Tuning of the volume per atom of ZrSn3Te2S6 (Cm) by biaxial strain in the (001) plane

At which biaxial strain in the (001) plane does the volume per atom of ZrSn3Te2S6 (Cm) come to 28.6 Å³, within 0.1 Å³? This is answered by PBE calculations carried out in VASP 6.6.1. Only 0, +1.2, +2.4 and +3.6 % are supported as settings for new runs.

At +1.2 %, a value of 28.0 Å³ is obtained. It is known that stretching a crystal usually gives it more volume. With the current value too low, +3.6 % was therefore chosen next, and 29.1 Å³ was obtained. Linear estimation from the last two runs gives about +2.5 %. The run is made at +2.4 %, the closest available, with the result 28.6 Å³. The target of 28.6 Å³ is thus met within the tolerance, and the search is concluded after three runs.